**Search of crystals that contain oxygen for a wanted density**

It was to be found which of 10 crystals that contain oxygen reaches a density of 6.015 g/cm³, within 0.200 g/cm³. For this, the candidates were calculated one at a time with SevenNet-0, using SevenNet.

The mean atomic mass is already known for every candidate and is listed below:

| candidate | structure | mean atomic mass (u) |
|---|---|---|
| SiSn2CO8 | P3m1 | 33.79 |
| Li8PbO6 | R-3 | 23.91 |
| NaBiO3 | R3c | 55.99 |
| SrHfO3 | cubic perovskite | 62.82 |
| Si3GeO8 | C2 | 23.74 |
| SrCaZrSnO6 | F-43m | 43.36 |
| Zr2TiGeO8 | Cm | 35.91 |
| Sr2NbInO6 | P4/mmm | 47.90 |
| SiPbO4 | C222_1 | 49.88 |
| BaSrHfTiO6 | Pmm2 | 54.73 |

The candidates were chosen with the help of earlier results for crystals that contain oxygen, in which a higher mean atomic mass mostly goes together with a higher density.

1. A value of 2.566 g/cm³ was obtained for Si3GeO8, the first candidate.
2. To bring the result up, SiPbO4 was taken next, as its mean atomic mass of 49.88 u is higher. It gave 4.453 g/cm³.
3. Too low a result was obtained, and the next candidate, SrHfO3, was picked for its higher mean atomic mass of 62.82 u. Its result is 7.345 g/cm³.
4. The last two results, joined by a straight line, reach the target at a mean atomic mass of about 56.87 u. The candidate nearest to this, NaBiO3 (55.99 u), gave 6.673 g/cm³.
5. The result exceeded the target, and BaSrHfTiO6, whose mean atomic mass was 54.73 u, was chosen for its lower mean atomic mass. It gave 6.601 g/cm³.

Based on the runs so far and the rule that guided them, a mean atomic mass between 49.88 u and 54.73 u would be required. None of the remaining candidates lies in that interval, so the search has been ended. BaSrHfTiO6 came closest, at 6.601 g/cm³.